The search concerns ZnSe (zinc blende) and asks which pressure brings its density to 5.8 g/cm³, within 0.1 g/cm³. The answer is obtained from PBEsol calculations in the unnamed plane-wave code. Calculations are available only at 0, 9, 22.5 and 30 GPa.

Starting at 30 GPa, the calculation gives 6.9 g/cm³. So far the result is too high. It is known that pressure raises the density. The search therefore moves to 9 GPa, and the result there is 6.0 g/cm³. Since the previous step went the right way but fell short, the next setting lies further on, at 0 GPa. It gives 5.4 g/cm³. No available setting meets the target. The results for the adjacent settings 0 GPa and 9 GPa bracket 5.8 g/cm³, yet both fall outside the tolerance. The nearest result is that of 9 GPa, namely 6.0 g/cm³, and a straight line between the two results reaches the target at roughly 6.0 GPa.